## Search over share of Sb replaced by As for a given volume per atom in GaAlSb2 (P3m1)

For GaAlSb2 (P3m1), the share of Sb replaced by As that gives a volume per atom of 27.063 Å³, within 0.300 Å³, is sought here with PBEsol in ABINIT 10.8.3. The accessible settings are limited to 0, 25, 50, 75 and 100 %, and no intermediate values can be run.

Starting at 75 %, the result is 24.238 Å³. A second run at 50 % is needed, as the value is too low and one point does not show the direction. It gives 25.660 Å³. Drawing a straight line through the last two results points to about 25 %. At 25 %, the nearest setting available, the result is 27.251 Å³. Here the result falls within the tolerance, which concludes the search.

All runs described above are listed below in the order in which they were made.

```
share replaced (%)  volume per atom (Å³)
75                                24.238
50                                25.660
25                                27.251
```